Calculations with GFN1-xTB in tblite are made for one candidate after another, to find which of 14 crystals of three elements has a longitudinal speed of sound of 4.4 km/s within 0.2 km/s.

The table below lists the mean nearest-neighbour distance for each candidate, taken from earlier calculations.

| candidate | structure | mean nearest-neighbour distance (Å) |
|---|---|---|
| Si5Ge6Sn | Pmm2 | 2.465 |
| Ga5InAs6 | R3 | 2.485 |
| In6As5P | Cm | 2.609 |
| B4P3N | P-43m | 1.801 |
| Ti5MoC6 | C2/m | 2.121 |
| V3CN2 | C2/m | 2.019 |
| In2AsP | P-4m2 | 2.594 |
| In4AsP3 | Pm | 2.588 |
| HfSi3C4 | Amm2 | 1.953 |
| Si5GeSn2 | P3m1 | 2.482 |
| Ag2BrCl | P4/mmm | 2.850 |
| Si2Ge3Sn | I-4m2 | 2.482 |
| SiGe8Sn | Cm | 2.490 |
| B4AsP3 | Cm | 1.987 |

Previous calculations on crystals of three elements show a tendency for the longitudinal speed of sound to be lower when the mean nearest-neighbour distance is larger, and this informs the selection. The search begins with Si5GeSn2. Its longitudinal speed of sound is calculated as 5.2 km/s. This is too high, so a crystal with a larger mean nearest-neighbour distance is taken next: In4AsP3, whose mean nearest-neighbour distance is 2.588 Å. It gives 4.4 km/s. This crystal fulfils the requirement. No further candidates are examined.